We searched 12 crystals of space group R-3m for a minimum direct gap of 4.531 eV (within 0.200 eV). The minimum direct gap of each candidate was computed in turn with PBE0@PBE in GPAW. The crystal structures had been relaxed with r2SCAN before these calculations.

For guidance we list the known mean atomic mass of each candidate:

```
candidate   mean atomic mass (u)
Na3Ag3As2                  67.80
CaSnN2                     46.70
BaMgC2O6                   28.17
CaP2C                      28.51
K4CdSb2                    73.19
Si5GeN8                    23.22
CaCN2                      20.03
K4CdAs2                    59.81
RbNbN2                     51.60
NaNbN2                     35.98
Na2CdSe2O6                 37.48
Tl2CdSe2O6                 70.46
```

In earlier results for crystals of space group R-3m, candidates with a higher mean atomic mass mostly had a smaller minimum direct gap, so we let the mean atomic mass steer the search. The first candidate is NaNbN2, with a minimum direct gap of 3.183 eV. This is too low, so we turn to a crystal with a lower mean atomic mass: Si5GeN8, whose mean atomic mass is 23.22 u. It gives 4.479 eV. This is within the tolerance of the target value, so this crystal is the one we were looking for, found after two runs.